# Candidates for a given band gap among crystals that contain yttrium

Among 9 crystals that contain yttrium, a crystal with a band gap of 1.230 eV, within 0.200 eV, is sought. Candidates are calculated one after the other with HSE06@PBE in GPAW. All calculations were performed on structures previously relaxed with PBEsol.

The mean atomic mass of each candidate is already known and is listed below.

```
candidate,structure,mean atomic mass (u)
YGaInN3,C2/m,52.6
YAlO3,R-3,32.8
LaY5Nb2O14,C2/m,45.1
Y2Al3Ga3N8,Pm,36.2
YNbO4,Cmmm,41.0
La2LuYO6,P3m1,63.8
La3Y3TaNbS14,P1,63.9
YAlGaN3,P2_1,37.9
CsY2AsC,P4mm,79.5
```

The selection is guided by a trend seen in earlier results for crystals that contain yttrium: where the mean atomic mass is higher, the band gap is mostly smaller. A first calculation was made for LaY5Nb2O14, giving 4.901 eV. Since the result was too high, CsY2AsC was chosen next for its higher mean atomic mass of 79.5 u. A value of 1.115 eV was obtained. With this result, the crystal sought is identified, and the search is stopped.